Among 16 crystals that contain oxygen, one with a density of 4.0 g/cm³, within 0.2 g/cm³, is sought. Candidates are calculated one at a time with SevenNet-0 in SevenNet. Already known for all candidates is the mean atomic mass:

| candidate | mean atomic mass (u) |
|---|---|
| YMnO3 (R3) | 38.37 |
| NbAlPb2O6 (P4/mmm) | 63.03 |
| Au5Pb2O6 (P-31m) | 115.02 |
| Ba4HfO6 (R-3c) | 74.89 |
| La2YScO6 (P-3m1) | 50.77 |
| Ca2SbPO6 (Fm-3m) | 32.89 |
| ZnPdPb2O6 (R3) | 68.22 |
| TiAl3O6 (R3) | 22.48 |
| Sc2SnPbO6 (P4/mmm) | 51.18 |
| MgCdO2 (P3m1) | 42.18 |
| Ba3CaTi4O12 (Im-3m) | 41.78 |
| ZrSnO4 (C2) | 45.66 |
| RbLiTa2O6 (Amm2) | 55.03 |
| SrSc2HfO6 (Imm2) | 45.20 |
| ZrTiPb2O6 (Fm-3m) | 64.95 |
| RuSnPb2O6 (P4/mmm) | 73.02 |

Earlier results for crystals that contain oxygen show that a higher mean atomic mass mostly goes with a higher density. This guides the choice among the candidates.

1. MgCdO2 comes first and gives 4.8 g/cm³.
2. The result is too high, so Ca2SbPO6 follows, with a lower mean atomic mass of 32.89 u. It yields 4.4 g/cm³.
3. A straight line through the last two points calls for a mean atomic mass of about 23.60 u. TiAl3O6, whose mean atomic mass is 22.48 u, comes nearest and gives 4.0 g/cm³.

This crystal meets the target 4.0 g/cm³ within the tolerance and ends the search after three runs.